# Picking a crystal by its elastic constant C11: a look at crystals that contain aluminium

We are looking for a crystal with an elastic constant C11 of 65.5 GPa, within 10.0 GPa, among 14 crystals that contain aluminium. The elastic constant C11 of each candidate is calculated with PBE in Quantum ESPRESSO 7.5, one by one. Previous calculations provide a starting point: the formation energy of each candidate, shown here.

```json
[
  {"candidate": "Al5GaN6", "structure": "P31m", "formation energy (eV/atom)": -1.25},
  {"candidate": "Al4AsP3", "structure": "P-43m", "formation energy (eV/atom)": -0.59},
  {"candidate": "AlAs", "structure": "zinc blende", "formation energy (eV/atom)": -0.49},
  {"candidate": "HfAl2CdO6", "structure": "P-3m1", "formation energy (eV/atom)": -2.57},
  {"candidate": "AlRu", "structure": "CsCl type", "formation energy (eV/atom)": -0.64},
  {"candidate": "Sc2AlGaN4", "structure": "R3m", "formation energy (eV/atom)": -1.22},
  {"candidate": "AlF3", "structure": "ReO3 type", "formation energy (eV/atom)": -3.60},
  {"candidate": "ScZnAlPd", "structure": "F-43m", "formation energy (eV/atom)": -0.66},
  {"candidate": "Al3BN4", "structure": "P-43m", "formation energy (eV/atom)": -1.12},
  {"candidate": "ScAl3", "structure": "Cu3Au type", "formation energy (eV/atom)": -0.46},
  {"candidate": "ScAl2BiO6", "structure": "R3", "formation energy (eV/atom)": -2.59},
  {"candidate": "AlAs", "structure": "wurtzite", "formation energy (eV/atom)": -0.49},
  {"candidate": "Al5GaN6", "structure": "R3", "formation energy (eV/atom)": -1.23},
  {"candidate": "AlH3", "structure": "R-3c", "formation energy (eV/atom)": -0.01}
]
```

Earlier results for crystals that contain aluminium offer a useful guide: those with a higher formation energy mostly have a lower elastic constant C11.

We start with AlAs (zinc blende), which comes out at 103.8 GPa.

The result is above the target, so we turn to a crystal with a higher formation energy, namely AlH3 (-0.01 eV/atom), which gives 70.9 GPa.

So this is the crystal we set out to find, and it took two runs to get there.